Strain along [010] under uniaxial stress as a control on the uniaxial stress of Ti2Pt2SiGe (Pmn2_1)

Calculations with PBEsol in VASP are used to determine the strain along [010] under uniaxial stress at which Ti2Pt2SiGe (Pmn2_1) has a uniaxial stress of −0.948 GPa, to within 0.200 GPa. It should be kept in mind that the calculations were restricted to -1, -0.5, +0.5 and +1 %.

A first calculation at +1 % gives a value of 1.901 GPa. The current value is too high, and the physics offers a clear guide here: more stretching needs more tensile stress. Following this, the search turns to +0.5 %, where the value is 0.964 GPa. A straight line through the last two runs reaches the target at about −0.52 %. The nearest available setting is −0.5 %, which gives −0.969 GPa. This meets the target of −0.948 GPa within the tolerance, which concludes the search after three runs.